# Screening crystals that contain zirconium by formation energy

Using Quantum ESPRESSO 7.5 with PBEsol, candidates from 9 crystals that contain zirconium are calculated one by one until the formation energy matches -2.6133 eV/atom within 0.0800 eV/atom.

Each candidate's mean atomic mass is given below. It does not need to be calculated:

| candidate | structure | mean atomic mass (u) |
|---|---|---|
| ZrHf2TiSi4 | Pm | 76.05 |
| Zr2TiN3 | P2_1/m | 45.39 |
| ZrHf4C5 | C2/m | 86.52 |
| Zr3Hf2O10 | C2/m | 52.71 |
| Zr3Si3N8 | R-3m | 33.57 |
| Sc3ZrRu4 | Im-3m | 78.80 |
| ZrHfNi6 | P-6m2 | 77.73 |
| Zr3HfN4 | R-3m | 63.52 |
| Sr2ZrTi2SnPb2O12 | I4mm | 54.36 |

In earlier results for crystals that contain zirconium, crystals with a higher mean atomic mass mostly show a higher formation energy. That is the rule used here to select candidates.

Starting with Zr3Hf2O10, the result is -3.5319 eV/atom.

That is too low, so the next candidate should have a higher mean atomic mass: Zr3HfN4, with 63.52 u. It gives -1.9712 eV/atom.

Next, a linear estimate from the last two results gives a mean atomic mass of about 59.07 u, so Sr2ZrTi2SnPb2O12 (54.36 u) is calculated. It gives -2.6223 eV/atom.

That is within the tolerance, so this crystal is the answer, found after three runs.